The aim is to identify which of 13 crystals that contain aluminium has a Young's modulus of 141.22 GPa, to within 9.00 GPa. The Young's modulus is calculated with PET-OMAD-S in UPET, one candidate at a time. Values of the formation energy, obtained in earlier calculations, are available for all candidates and are given below.

```
candidate       structure  formation energy (eV/atom)
NbAl2Ru3            P-3m1                      −0.658
Al4SbAsP2           P-42m                      −0.379
AlGa2N3             I-4m2                      −0.895
LiAlGe       half-Heusler                      −0.298
KNaAl2Ge2            P4mm                      −0.198
AlGa3Bi4            P-43m                       0.073
Mg2Al5               C2/m                       0.031
MgAl4                C2/m                       0.023
ScAlSb2               R3m                      −0.214
Al2Ga4SbAs5            Cm                      −0.298
Al6CuRu2             C2/m                      −0.449
Ta6AlSb              Pm-3                      −0.152
SrAl2Si2            P-3m1                      −0.300
```

Among crystals that contain aluminium, a higher formation energy has generally been found to accompany a lower Young's modulus in earlier results. The selection of candidates is guided accordingly.

As the first candidate, LiAlGe is calculated, yielding a Young's modulus of 105.65 GPa.

This value is too low, so a crystal with a lower formation energy is considered next: Al4SbAsP2, whose formation energy is −0.379 eV/atom. It gives 91.53 GPa.

This departs from the rule of thumb: the result for Al4SbAsP2 lies further from the target, so factors other than the formation energy must also play a part. Since the result falls short of the target, the next candidate is chosen with a lower formation energy. This is Al6CuRu2, with a formation energy of −0.449 eV/atom, and its calculation yields 145.05 GPa.

As this value is within the tolerance of the target, the search is concluded, and this crystal is the one sought.